This section determines the share of Te replaced by Se for which GaGe2SbTe5 (P3m1) attains a formation energy of -0.2444 eV/atom, to within 0.0090 eV/atom, using rVV10 calculations in VASP 6.6.1. The calculations are possible at the settings 0, 20, 60, 80 and 100 % and at no others.

As a starting point, a run at 20 % yields -0.1405 eV/atom. Because the result is too high and a single run cannot reveal the direction to take, a further calculation follows at 0 %. It gives -0.1132 eV/atom. A straight line through the last two results reaches the target at about 96 %. The nearest available setting is 100 %, which gives -0.2867 eV/atom. The last two runs define a straight line that crosses the target at about 76 %. Of the available settings, 80 % is closest, and it yields -0.2435 eV/atom. This is close enough to the target to end the search, which took four runs in total.

The following table gathers the runs described above and gives them in the order in which they were done.

\begin{tabular}{lr}
\hline
share replaced (\%) & formation energy (eV/atom) \\
\hline
20 & -0.1405 \\
0 & -0.1132 \\
100 & -0.2867 \\
80 & -0.2435 \\
\hline
\end{tabular}